Of 9 films that contain magnesium, the one whose surface energy equals 0.514 J/m² to within 0.050 J/m² is to be identified. Calculations are done singly, with r2SCAN using VASP.

The candidates and their mean nearest-neighbour distance, as obtained in earlier calculations, are as follows.

```
candidate       crystal structure    film  mean nearest-neighbour distance (Å)
Mg4HgTe5(100)                 I-4  20.4 Å                                2.770
MgAl2C2(10-11)              P-3m1   5.2 Å                                2.059
Mg4ZnO5(100)                 C2/m  17.2 Å                                2.021
MgGeSb2(11-20)               P3m1   4.4 Å                                2.598
Mg3BN3(110)                P4/mmm   4.4 Å                                1.745
MgSe(001)               rock salt  10.9 Å                                2.671
MgSiO3(001)                  C2/c   7.4 Å                                1.688
MgPbS2(010)                  Pmmn  14.2 Å                                2.655
Mg3P2(111)                  Pn-3m   6.9 Å                                2.505
```

In earlier work on films that contain magnesium, crystals with a larger mean nearest-neighbour distance have mostly shown a lower surface energy. The next candidate is chosen with this in mind.

The first calculation, for MgPbS2(010), yielded 0.218 J/m². The value lies below the target. The next calculation was for Mg3P2(111), which has a smaller mean nearest-neighbour distance (2.505 Å), and the result was 0.493 J/m². This identifies the crystal in question, and no further candidates were examined.